Band gap of Al5GaN6 (Cm) as a function of biaxial strain in the (010) plane

The task is to locate the biaxial strain in the (010) plane for which the band gap of Al5GaN6 (Cm) equals 3.70 eV, with a tolerance of 0.01 eV. All runs use PBEsol in SIESTA. For the relaxation of the structures, which was done first, PBE was used. Runs can be carried out at -1.5, -1, -0.5 and 0 %, and at no other settings.

For the first run, at 0 %, the value obtained is 3.60 eV. Because the opening run at the extreme end of the range already produced a value below the target, the search could move in one direction only. At -0.5 % the result was 3.64 eV. The direction of the last step was correct, but the target was not reached. Continuing to -1.5 % gives 3.70 eV. This lies within the tolerance, and the search ends.